## The density of SiSn (zinc blende) as a function of share of Sn replaced by Ge

At which share of Sn replaced by Ge does the density of SiSn (zinc blende) come to 4.131 g/cm³, to within 0.030 g/cm³? This question is addressed through PET-OMat-S calculations carried out in UPET 0.3.1. Runs are possible at 0, 25, 50, 75 and 100 % and at no other settings.

The initial run was made at 75 % and produced 3.984 g/cm³. The value falls short of the target, but from one run it cannot be told which way to go. A second calculation at 100 % was carried out for this reason and yielded 3.809 g/cm³.

A straight line through the last two runs reaches the target at about 54 %. The nearest available setting is 50 %, which gave 4.132 g/cm³. This lies within the tolerance of the target, and the search is concluded after three runs.

All of the runs discussed in this section are collected below in chronological order.

| share replaced (%) | density (g/cm³) |
|---|---|
| 75 | 3.984 |
| 100 | 3.809 |
| 50 | 4.132 |